The question was which biaxial strain in the (001) plane brings the density of In6SbAs4P (Pm) to 5.53 g/cm³, give or take 0.01 g/cm³. I answered it with PET-OMAD-S+D3(BJ) runs in UPET. The calculations can only be done at -2, -1, 0, +1 and +2 %, so those are the values to pick from.

First I tried 0 %. The result was 5.68 g/cm³. The value so far is too high. We know that stretching a crystal usually lowers its density. So I tried +2 % next. It gives 5.53 g/cm³. This lies within the tolerance of the target. The search took two runs.